Here we search 10 crystals of space group F-43m for a net spin moment per atom of 1.267 μB, to within 0.050 μB. Each candidate is calculated in turn with HSE06, using the unnamed code.

Each candidate's volume per atom is available from earlier work, summarised here:

| candidate | volume per atom (Å³) |
|---|---|
| Fe2RuSn | 14.5 |
| Fe2IrSn | 14.8 |
| MnCoAuGe | 15.5 |
| MnCoIrGe | 13.2 |
| BaCaAlRuO6 | 11.5 |
| Fe2PtSi | 12.9 |
| BaCaGaRuO6 | 12.0 |
| MnCoPtGe | 14.0 |
| Fe2PtSn | 15.2 |
| FeCoRuGe | 12.6 |

The choice is guided by a trend seen earlier for crystals of space group F-43m: those with a larger volume per atom tend to have a larger net spin moment per atom.

We start with MnCoAuGe. Its net spin moment per atom comes out at 1.617 μB. Too high, so the next pick has a smaller volume per atom. That is Fe2RuSn, at 14.5 Å³, and it comes out at 1.568 μB. Above target. Next is MnCoPtGe, chosen for its smaller volume per atom (14.0 Å³), and it gives 1.504 μB. A straight line through the last two results puts the target at a volume per atom of about 12.1 Å³. Of the crystals left, BaCaGaRuO6 comes nearest, at 12.0 Å³, and gives 0.300 μB. By a straight line through the two latest points, the target corresponds to a volume per atom of about 13.6 Å³. We pick MnCoIrGe, at 13.2 Å³, and get 1.291 μB. This crystal meets the target, so the search is done.